# Setting the density of states near the Fermi level of ReMoTe2S2 (P3m1) by adjusting the biaxial strain in the (0001) plane

This page records a search for the biaxial strain in the (0001) plane at which the density of states near the Fermi level of ReMoTe2S2 (P3m1) comes to 0.367 states/eV per atom, with a tolerance of 0.006 states/eV per atom. All runs use PBE+D3(BJ) in GPAW. The runs are restricted to -4.5, -3, -1.5 and 0 %. No other settings can be used.

We start at −4.5 %, which gives 0.317 states/eV per atom.

The first run used the setting at one end of the range, and its value came out too low. That leaves only the settings on one side, so −1.5 % is tried next. It gives 0.407 states/eV per atom.

On a straight line through the two most recent points, the target would be met at about −2.8 %. The closest available setting, −3 %, gives 0.369 states/eV per atom.

That is close enough to the target of 0.367 states/eV per atom, and the search stops after three runs.